# Thickness of a film with (110) faces and the electron affinity of RbCl (CsCl type)

Calculations with HSE06@PBE in GPAW 26.7.0 show at which thickness of a film with (110) faces the electron affinity of RbCl (CsCl type) comes to 1.00 eV, within 0.01 eV. The geometries come from an earlier relaxation with PBEsol. The calculations can be done at 8.2, 11, 13.7 and 16.5 Å only.

First, a run at 11 Å. It gives 0.95 eV.

The value is too low. A single run gives no direction, so we try 16.5 Å. The result is 0.91 eV.

The direction was wrong. A run at 8.2 Å, on the other side, gives 1.00 eV.

This matches the target within the tolerance, so the search ends after three runs.